The search described below seeks the strain along [100] under uniaxial stress at which Ca3CdO4 (Cmmm) has a volume per atom of 13.566 Å³, within 0.005 Å³, with every run done with PBEsol in CP2K 2026.2. Runs are available at -1.5, -1, -0.5 and 0 % and at no other settings, which means the setting in question can only be one of these.

A first calculation at 0 % yields 13.596 Å³.
It is known that stretching a crystal usually gives it more volume. With the current value too high, this pointed the search toward −0.5 %, and the run there gave 13.563 Å³.
This lies within the tolerance, so the search ends here after two runs.
By interpolation between the runs, exactly 13.566 Å³ would fall at about −0.455 %.